# Identifying a crystal with a prescribed bulk modulus among crystals of space group P4/nmm that contain sulfur

The goal was to identify which of 10 crystals of space group P4/nmm that contain sulfur has a bulk modulus of 30.6 GPa to within 5.0 GPa. For this purpose, the bulk modulus was calculated with PBEsol in VASP, one candidate after another.

The following table gives, for each candidate, the formation energy known from earlier calculations.

```
candidate  formation energy (eV/atom)
RbKS                          −1.0231
ZrSiS                         −1.3430
BaAgSF                        −2.0849
BaCuSF                        −2.1147
NaCuS                         −0.6539
RbLiS                         −1.2275
RbAgS                         −0.6075
CsKS                          −1.0660
CsLiS                         −1.2329
ZrS                           −1.6100
```

Since earlier results for crystals of space group P4/nmm that contain sulfur show that a lower bulk modulus is mostly found where the formation energy is higher, the search was directed accordingly.

We began with BaAgSF, for which the calculation yields 61.9 GPa.

This is above the target, so we turned to a crystal with a higher formation energy, namely ZrS (−1.6100 eV/atom), which gives 138.7 GPa.

The result for ZrS did not follow the expected trend and moved away from the target, a reminder that the formation energy is not all that matters. The search went on from there. As the value lies above the target, the search continued with RbAgS, which has a higher formation energy of −0.6075 eV/atom and gives 30.3 GPa.

This crystal is therefore the one sought, and the search ended after three runs.